To see at which strain along [010] under uniaxial stress TiNiPt2Si4 (Pm) attains a volume per atom of 14.860 Å³, within 0.008 Å³, we run a sequence of calculations with PBE in VASP. The calculations are limited to a fixed set of settings, namely -2, -1, 0, +1 and +2 %, and no values in between are available.

A first run at 0 % yields 14.793 Å³. The value so far is too low. Since stretching a crystal usually gives it more volume, the next setting should lie on the side this indicates, and so we take +2 %, which gives 14.879 Å³.

The target is enclosed by the runs at 0 % and +2 %. A run at +1 %, between the two, gives 14.837 Å³. No available setting meets the tolerance. The target of 14.860 Å³ lies between the results for the neighbouring settings +1 % and +2 %, yet both miss it by too much. The nearest is +2 %, with 14.879 Å³, and linear interpolation places the target at roughly +1.5 %.